We search 14 lanthanum-doped crystals that contain oxygen for one with a change in volume per atom of 4.257 % to within 0.200 %, computing each candidate in turn with r2SCAN in the unnamed plane-wave code.

Below, each candidate is given with its distance to the site's neighbours from prior calculations.

| candidate | crystal structure | defect | mean distance to neighbours (Å) |
|---|---|---|---|
| SrSc2O4 | Cmcm | La-doped, cell of 42 atoms | 2.474 |
| Sr2TiRuO6 | P4/mmm | La-doped, cell of 40 atoms | 2.724 |
| Ba2CaMoO6 | I4/m | La-doped, cell of 30 atoms | 2.910 |
| Ba2AlOsO6 | Fm-3m | La-doped, cell of 30 atoms | 2.721 |
| ScNbO4 | P2/c | La-doped, cell of 24 atoms | 2.388 |
| SrO2 | Cmcm | La-doped, cell of 36 atoms | 2.483 |
| Ba6NO3F2 | C2/m | La-doped, cell of 36 atoms | 2.583 |
| HfNb3O6 | R-3 | La-doped, cell of 40 atoms | 2.341 |
| BaZrO3 | I4/mcm | La-doped, cell of 30 atoms | 2.337 |
| VO2 | P4_2/mnm | La-doped, cell of 24 atoms | 2.341 |
| LiNbO3 | R3c | La-doped, cell of 40 atoms | 2.347 |
| WO3 | P4/nmm | La-doped, cell of 32 atoms | 2.330 |
| BaBiO3 | C2/m | La-doped, cell of 30 atoms | 2.460 |
| Sr2GeO4 | Ama2 | La-doped, cell of 28 atoms | 2.268 |

Guided by earlier results for lanthanum-doped crystals that contain oxygen, in which the change in volume per atom is mostly smaller where the distance to the site's neighbours is larger, the search proceeds accordingly.

First, La-doped VO2 is calculated, yielding 16.071 %.

The value is too high. Next comes La-doped Ba2CaMoO6, with a larger distance to the site's neighbours of 2.910 Å, giving −0.927 %.

A linear estimate from the last two results places the target near a distance to the site's neighbours of 2.736 Å. The closest remaining candidate, La-doped Sr2TiRuO6 at 2.724 Å, yields 0.404 %.

Since the value lies below the target, we choose La-doped Ba6NO3F2, a crystal with a smaller distance to the site's neighbours (2.583 Å). It returns −1.322 %.

The rule of thumb fails for La-doped Ba6NO3F2, whose result moved away from the target. The distance to the site's neighbours alone does not decide the outcome. Since the value lies below the target, we choose La-doped ScNbO4, a crystal with a smaller distance to the site's neighbours (2.388 Å). It returns 4.429 %.

No further candidates need to be examined, since this crystal meets the tolerance.